A crystal with a set elastic constant C12 among crystals that contain tellurium

Search over 11 crystals that contain tellurium. Target elastic constant C12: 32.8 GPa within 0.8 GPa. Each candidate is a separate PBE calculation in the unnamed plane-wave code. Table of volumes per atom, one per candidate, from earlier calculations:

| candidate | structure | volume per atom (Å³) |
|---|---|---|
| Cd3TeS2 | I-4m2 | 29.15 |
| CdHg2Te3 | P3m1 | 36.63 |
| Hg3TeS2 | I-4m2 | 29.99 |
| Ge4TeSe3 | R3m | 25.10 |
| MnSn3Te4 | Pm-3m | 30.97 |
| LiYTe2 | R3m | 37.53 |
| Be3CdTe2S2 | R3m | 21.40 |
| Zn2TeSe | R3m | 26.50 |
| ZnBe3Te3S | R3m | 22.02 |
| TlBiTe2 | R-3m | 36.30 |
| ZnHgSiTe4 | I-4 | 33.47 |

Earlier results for crystals that contain tellurium show a trend. Those with a larger volume per atom mostly have a lower elastic constant C12. This guides the choice of the next candidate.

The first candidate is Zn2TeSe. Its elastic constant C12 comes out as 31.8 GPa. The value is too low, so the search moves to a smaller volume per atom. Ge4TeSe3 has 25.10 Å³, and its result is 23.9 GPa. The rule of thumb fails for Ge4TeSe3. Other factors besides the volume per atom matter. The search continues. To bring the value up, we pick a crystal whose volume per atom is smaller: Be3CdTe2S2, at 21.40 Å³. The result is 39.6 GPa. Drawing a straight line through the last two results gives a volume per atom of about 23.00 Å³. ZnBe3Te3S, at 22.02 Å³, is the nearest candidate left. Its result is 32.5 GPa. This crystal fits. The search is complete after four runs.